Calculations with PBE in SIESTA are carried out at several values of the share of Se replaced by S until the volume per atom of AlGaIn2Se6 (R3) lies within 0.200 Å³ of 23.364 Å³. Results can be obtained at 0, 33.3, 50, 83.3 and 100 % and at no other setting.

At 83.3 %, the starting point, the result is 21.468 Å³. This is too low, and a single run cannot show which way to move, so a second run is made at 33.3 %. It gives 23.426 Å³.

This falls within the tolerance of the target, so the search ends. By interpolation between runs, the setting for exactly 23.364 Å³ is roughly 34.9 %.